### Matching a target volume per atom within crystals of two elements

Using BLYP+D4 in VASP 6.6.1, we calculate the volume per atom of 11 crystals of two elements one by one until one reaches 12.5 Å³ within 0.5 Å³. The following table lists the mean atomic mass, known beforehand for every candidate.

| candidate | structure | mean atomic mass (u) |
|---|---|---|
| ScF3 | ReO3 type | 25 |
| CdS | zinc blende | 72 |
| TiCo3 | Cu3Au type | 56 |
| HfO2 | rutile | 70 |
| Au2Pb | cubic Laves | 200 |
| MnO2 | P-3m1 | 29 |
| SiC | P6_3mc | 20 |
| MgSi | P4/mmm | 26 |
| AlFe | CsCl type | 41 |
| BN | P6_3/mmc | 12 |
| WC | Cmmm | 98 |

Among crystals of two elements, a higher mean atomic mass mostly goes with a larger volume per atom, according to earlier results. The search uses this to pick the next candidate. AlFe comes first and gives 11.5 Å³. The result falls short of the target. We therefore pick TiCo3, whose mean atomic mass is higher at 56 u, and obtain 11.3 Å³. Contrary to the rule of thumb, TiCo3 takes the value further from the target. The mean atomic mass alone does not decide the outcome, and we continue. Since the value lies below the target, we choose a higher mean atomic mass and calculate HfO2 (70 u), which gives 12.7 Å³. That matches the target of 12.5 Å³, and the search stops after three runs.